For GaIn3O6 (R3), the strain along [0001] under uniaxial stress that gives a transverse strain of 0.57 % within 0.06 % is determined with PBE, using Quantum ESPRESSO. Only the settings -2.4, -1.2, +1.2 and +2.4 % are available for runs.

A first run is made at +1.2 % and gives −0.28 %. Because a crystal that is stretched in one direction usually shrinks across it, and the value so far is too low, the search was moved to −2.4 %. A value of 0.59 % was found. This is within the tolerance, and the search ends after two runs. Interpolated between the calculated points, the setting for exactly 0.57 % is about −2.32 %.